At what biaxial strain in the (0001) plane does the band gap of Al2O3 (R-3) come to 5.369 eV, within 0.030 eV? To answer this, we ran calculations with PBEsol in VASP at a sequence of settings. Only the settings -0.8, 0, +0.8 and +1.6 % were available for runs, and no values between them have been computed.

At 0 %, the first calculation returned 5.810 eV. Since the value was above the target and one run alone gave no indication of direction, we tried -0.8 % next and obtained 5.966 eV. Drawing a straight line through the two most recent results puts the target near +2.26 %. We therefore chose +1.6 %, which is as close as the settings allow, and found 5.367 eV. That is close enough to the target of 5.369 eV, and no further runs were needed.

For reference, every run mentioned above is collected in the following table in the order it was carried out.

| strain (%) | band gap (eV) |
|---|---|
| 0 | 5.810 |
| -0.8 | 5.966 |
| 1.6 | 5.367 |